The aim of this part of the work was to locate the pressure for which the volume per atom of ZnSn2O3 (P4/nmm) equals 16.43 Å³ within a tolerance of 0.03 Å³. The calculations were carried out with PBE+D3(BJ) in VASP. Since runs are possible only at 0, 0.5, 1 and 2 GPa, the answer is restricted to these values.

The first calculation, at 1 GPa, gives 16.71 Å³. It is known that pressure lowers the volume per atom. As the current result was too high, this pointed to 2 GPa as the next setting, and the run there gave 16.41 Å³.

This value lies within the tolerance, so the search was complete after two runs. Interpolation between the existing runs indicates that exactly 16.43 Å³ corresponds to a setting of about 1.933 GPa.